Suppose we need a crystal with an in-plane Young's modulus of 47.8 N/m, within 3.0 N/m, from a set of 15 single layers that contain sulfur. Calculations with PBE in CP2K 2026.2 are done for one candidate after another.

For each candidate the mean nearest-neighbour distance is already known from earlier calculations. These values are collected below.

```
candidate   mean nearest-neighbour distance (Å)
PtSeS                                     2.459
Mo2SeS3                                   2.440
Al2SeS                                    2.401
ZrSnS4                                    2.578
GaInS2                                    2.466
W2SeS3                                    2.436
Mo2Se3S                                   2.489
HfTeS                                     2.666
CrS2                                      2.358
Hf3Te2SeS3                                2.638
InS                                       2.559
SnPbSeS                                   2.705
SbAsS3                                    2.636
HfS3                                      2.341
TiS3                                      2.259
```

Earlier results for single layers that contain sulfur show that those with a larger mean nearest-neighbour distance mostly have a lower in-plane Young's modulus. This guides the choice of the next candidate.

A first calculation for CrS2 yields an in-plane Young's modulus of 60.7 N/m. Being above the target, this points to a larger mean nearest-neighbour distance, so we try W2SeS3 at 2.436 Å. It yields 136.9 N/m. Contrary to the rule of thumb, W2SeS3 takes us further from the target. The mean nearest-neighbour distance alone does not decide the outcome. Being above the target, this points to a larger mean nearest-neighbour distance, so we try SnPbSeS at 2.705 Å. It yields 48.3 N/m. It matches the target of 47.8 N/m, and the search stops with this crystal.